## CdS (zinc blende): pressure required for a target bulk modulus

Aim: find the pressure at which CdS (zinc blende) has a bulk modulus of 87.6 GPa, within 1.0 GPa. Calculations with PBEsol in VASP 6.6.1. Available settings for the runs: 0, 2, 4 and 6 GPa. No other values can be run.

Initial setting 0 GPa. Result: 62.0 GPa.
The starting setting was the end of the available range, and its value was too low. The search can move in one direction only. Next: 2 GPa, giving 70.9 GPa.
From a linear estimate through the last two points, the target lies at about 5.8 GPa. The nearest setting available is 6 GPa, which gives 88.2 GPa.
That meets the target 87.6 GPa within tolerance. Search stopped after three runs.